A search of point defects in crystals that contain sulfur for a given maximum gap near the Fermi level

The task is to find, among 14 point defects in crystals that contain sulfur, one with a maximum gap near the Fermi level of 1.8 eV ± 0.1 eV. Candidates are calculated one after another with vdW-DF-cx in SIESTA.

Before the search starts, the change in volume per atom of the candidates is already available from earlier calculations. The values are collected here.

| candidate | crystal structure | defect | change in volume (%) |
|---|---|---|---|
| HfSeS | P3m1 | 11.1% Ga, +1% biaxial strain in the (0001) plane | -0.74 |
| Zn4CdSe2S3 | R3m | As-doped, cell of 30 atoms | -0.26 |
| Al4Se3S | R3m | Ga-doped, cell of 32 atoms | -0.06 |
| HfS2 | CdI2 type | Br-doped, cell of 27 atoms | 0.82 |
| Li3NbS4 | P-43m | 16.7% Ga | 5.60 |
| Al3GaS6 | R3 | 16.7% P | 2.10 |
| In2SeS | R3m | As-doped, cell of 28 atoms | 0.49 |
| GaInS2 | P-6m2 | 12.5% Cd | -1.18 |
| ScZrAgS4 | Imma | O-doped, cell of 28 atoms | -2.89 |
| Zn2SeS | P3m1 | 5.56% Al | 1.63 |
| Mg4TeSeS2 | P3m1 | 12.5% As, −2% biaxial strain in the (0001) plane | 0.70 |
| GeS2 | P4_2/nmc | Se-doped, cell of 24 atoms | 1.62 |
| CdS | wurtzite | Br-doped, cell of 36 atoms | 2.43 |
| ZnCd3S4 | P-43m | Al-doped, cell of 32 atoms | 1.26 |

Earlier results for point defects in crystals that contain sulfur show that those with a larger change in volume per atom mostly have a larger maximum gap near the Fermi level. This guides the choice of the next candidate.

The first run is for Br-doped HfS2 and gives 0.9 eV. The result lies below the target, which points to a larger change in volume per atom. The next candidate is Li3NbS4 with 16.7% Ga, with 5.60 %, and it gives 1.8 eV. With this the search is complete. This crystal meets the target of 1.8 eV within the tolerance.